# Choosing from films with (11-20) faces on the basis of surface energy

Which of 11 films with (11-20) faces has a surface energy of 1.664 J/m², within 0.030 J/m²? The surface energy is calculated for one candidate at a time with PBE+D3(BJ) in SIESTA.

Earlier calculations give the mean nearest-neighbour distance of every candidate, as set out in the following table.

| candidate | crystal structure | film | mean nearest-neighbour distance (Å) |
|---|---|---|---|
| MgSnN2(11-20) | R3m | 5.1 Å | 2.03 |
| AlGaSbAs(11-20) | P3m1 | 4.2 Å | 2.50 |
| Li3As(11-20) | P6/mmm | 4.5 Å | 2.41 |
| SrCaF4(11-20) | R-3m | 4.0 Å | 2.30 |
| LuCuIN(11-20) | P3m1 | 5.6 Å | 2.13 |
| Ba2SO(11-20) | R-3m | 4.1 Å | 2.58 |
| ZnSe(11-20) | wurtzite | 11.9 Å | 2.45 |
| In2AsP(11-20) | R3m | 6.4 Å | 2.59 |
| ZnCdTe2(11-20) | R3m | 4.5 Å | 2.67 |
| ZnHgSeS(11-20) | P3m1 | 8.3 Å | 2.42 |
| Al2PN(11-20) | P3m1 | 6.9 Å | 1.98 |

The choice is guided by earlier results for films with (11-20) faces, in which a larger mean nearest-neighbour distance is mostly accompanied by a lower surface energy.

1. Ba2SO(11-20) is taken first. Its surface energy is 0.626 J/m².
2. With the result below the target, MgSnN2(11-20) follows, having a mean nearest-neighbour distance of 2.03 Å, which is smaller. Its result is 1.682 J/m².

The result falls within the tolerance of the target, so this is the crystal being sought.